Which of the films with (010) faces that contain arsenic has the wanted electron affinity

The search covers 9 films with (010) faces that contain arsenic and seeks an electron affinity of 4.7 eV, within 0.1 eV. Each step is one r2SCAN calculation in GPAW. Each candidate's band gap, as found in earlier calculations, is given in the table.

\begin{tabular}{lrrr}
\hline
candidate & crystal structure & film & band gap (eV) \\
\hline
Al2InSb2As(010) & Cm & 6.6 Å & 0.5 \\
Al4AsP3(010) & Cm & 3.9 Å & 2.6 \\
Al2GaSb2As(010) & Imm2 & 12.7 Å & 0.8 \\
In3AsPN(010) & Cm & 6.1 Å & 1.0 \\
Al2InBi2As(010) & Cm & 8.9 Å & 1.0 \\
Al4As3P(010) & Cm & 6.0 Å & 1.4 \\
GaIn3Sb2As2(010) & Cm & 11.0 Å & 0.8 \\
Al3As2P(010) & Imm2 & 17.9 Å & 1.4 \\
Al4SbAs3(010) & Cm & 6.2 Å & 0.5 \\
\hline
\end{tabular}

Earlier results for films with (010) faces that contain arsenic show that those with a larger band gap mostly have a smaller electron affinity. This guides the choice.

First candidate: In3AsPN(010), with 4.3 eV. The result is below the target. A smaller band gap is needed, so Al2InSb2As(010) (0.5 eV) comes next and gives 4.7 eV. The search is over: this is the crystal sought. Total: two runs.